# Exercise: the biaxial strain in the (001) plane that gives Al3In5AsP7 (Cm) a chosen minimum direct gap

Exercise: at which biaxial strain in the (001) plane does the minimum direct gap of Al3In5AsP7 (Cm) reach 1.116 eV, within 0.010 eV? Calculations with WC in GPAW answer this. A separate method, PBEsol, was used to relax the structures first. The search is restricted to -3, -1.5, 0, +1.5 and +3 %, since no other settings can be run.

Run 1, at 0 %, gives 1.151 eV. The value is above the target, but one point gives no direction. A second run at -1.5 % gives 1.175 eV.

The last two runs, joined by a straight line, meet the target at about +2.2 %. At +1.5 %, the nearest setting, the result is 1.117 eV. This matches 1.116 eV within the tolerance, which ends the search.